The question is which of 16 crystals of space group Cm reaches a formation energy of −0.9460 eV/atom, give or take 0.1000 eV/atom. Each candidate gets its own LDA calculation in SIESTA.

For each candidate, the mean nearest-neighbour distance is already known from earlier calculations, as shown in the table.

| candidate | mean nearest-neighbour distance (Å) |
|---|---|
| Ge2Sn2SeS3 | 2.7092 |
| BiSb2AsTe4S2 | 2.7558 |
| W4TeSe4S3 | 2.4672 |
| Mg3ZnO4 | 1.9985 |
| Zr2Se3S | 2.5943 |
| TaW2CN2 | 2.1663 |
| Ga5As3P2 | 2.3835 |
| In2Cd3SnO8 | 2.0988 |
| GaIn4Sb3P2 | 2.5730 |
| Bi3Sb3Te6Se2S | 2.9833 |
| YSc2InO6 | 2.0558 |
| AlGa5As2N4 | 2.0221 |
| NaSiGeN3 | 1.8442 |
| ZnCu2SnSe3S | 2.3331 |
| In3SbAs2 | 2.6538 |
| Sc2TaNbO8 | 1.9213 |

Earlier results for crystals of space group Cm show that those with a larger mean nearest-neighbour distance mostly have a higher formation energy. We can use that to guide the choice.

We begin with BiSb2AsTe4S2 and get a formation energy of −0.1880 eV/atom. The value being too high, the search turns to GaIn4Sb3P2, which has a smaller mean nearest-neighbour distance (2.5730 Å). Its calculated value is −0.1081 eV/atom. So GaIn4Sb3P2 took us further from the target, even though mean nearest-neighbour distance said otherwise. Mean nearest-neighbour distance is only a rough guide, and the search continues. Since the result is above the target, we pick ZnCu2SnSe3S with its smaller mean nearest-neighbour distance of 2.3331 Å. That gives −0.3322 eV/atom. Since the result is above the target, we pick TaW2CN2 with its smaller mean nearest-neighbour distance of 2.1663 Å. That gives −1.0023 eV/atom. This crystal fits, and the search ends after four runs.